The task: find the share of Hf replaced by Ge at which Hf3N2O3 (Cmcm) has a volume per atom of 10.6 Å³, give or take 0.2 Å³. Each trial is a PBEsol calculation run in the unnamed plane-wave code. Only the settings 0, 33.3, 50, 83.3 and 100 % are open to us, so we work with these.

Run one is at 50 % and yields 12.5 Å³. We are above the target and need a second point to find the direction. At 33.3 %, the result is 13.1 Å³. The last step went the wrong way, so we try 83.3 %, on the other side. This gives 11.3 Å³. We moved in the right direction, just not far enough. The next run, at 100 %, gives 10.7 Å³. That is close enough to the target of 10.6 Å³, and we can stop.

The table below lists every run described above, in the order in which it was made.

\begin{tabular}{lr}
\hline
share replaced (\%) & volume per atom (Å³) \\
\hline
50 & 12.5 \\
33.3 & 13.1 \\
83.3 & 11.3 \\
100 & 10.7 \\
\hline
\end{tabular}